This search goes through 13 crystals that contain indium until one reaches a formation energy of -1.732 eV/atom within 0.100 eV/atom. Calculations use LDA in VASP 6.6.1, one candidate at a time.

The mean nearest-neighbour distance of each candidate is known from earlier calculations:

| candidate | mean nearest-neighbour distance (Å) |
|---|---|
| ScAl2InO6 (R3) | 1.947 |
| AlInO3 (C2/m) | 1.911 |
| Lu3In2P5 (C2/m) | 2.705 |
| Sc4AlInN6 (Cmmm) | 2.147 |
| YInAu4 (F-43m) | 2.889 |
| In3AsP2 (Imm2) | 2.539 |
| GaIn3Se4 (I-42m) | 2.649 |
| CuInS2 (R-3m) | 2.215 |
| TiIn2NiO6 (P-6m2) | 1.937 |
| In3Au (Fm-3m) | 3.061 |
| GaIn3SbP3 (R3m) | 2.471 |
| In3AgAs2Te2 (P-4m2) | 2.653 |
| InHO2 (Pa-3) | 1.450 |

For crystals that contain indium, earlier results link a larger mean nearest-neighbour distance to a higher formation energy in most cases. This trend guides which candidate is tried next. The search begins with GaIn3SbP3, whose formation energy is -0.164 eV/atom. Too high. The next candidate, AlInO3, has a smaller mean nearest-neighbour distance of 1.911 Å and gives -2.584 eV/atom. The last two results, on a straight line, reach the target at a mean nearest-neighbour distance of about 2.108 Å. We take Sc4AlInN6 (2.147 Å), the nearest remaining, and get -1.722 eV/atom. This crystal meets the target of -1.732 eV/atom within tolerance, so the search stops.